Question: which of 12 crystals of the Cu3Au type has a Debye temperature of 277 K, within 10 K? The Debye temperature is calculated with PBE in VASP, one candidate at a time. The table lists the known mean atomic mass of each candidate.

| candidate | mean atomic mass (u) |
|---|---|
| CoCu3 | 62.39 |
| NiRh3 | 91.86 |
| MgPd3 | 85.89 |
| ScAl3 | 31.48 |
| Al3Rh | 45.96 |
| LiPd3 | 81.55 |
| NbCo3 | 67.43 |
| YAl3 | 42.46 |
| VZn3 | 61.77 |
| CoAg3 | 95.64 |
| TiPd3 | 91.78 |
| CoAu3 | 162.46 |

In earlier results for crystals of the Cu3Au type, mean atomic masses and Debye temperatures mostly move in opposite directions. A higher mean atomic mass thus suggests a lower Debye temperature.

Starting with YAl3, the calculation gives 496 K. The result is above the target. A higher mean atomic mass is needed, so CoAg3 (95.64 u) comes next and gives 237 K. The last two results give a linear estimate of about 87.43 u for the mean atomic mass. Among the rest, MgPd3 (85.89 u) is nearest. It gives 279 K. The search is over: this is the crystal sought. Total: three runs.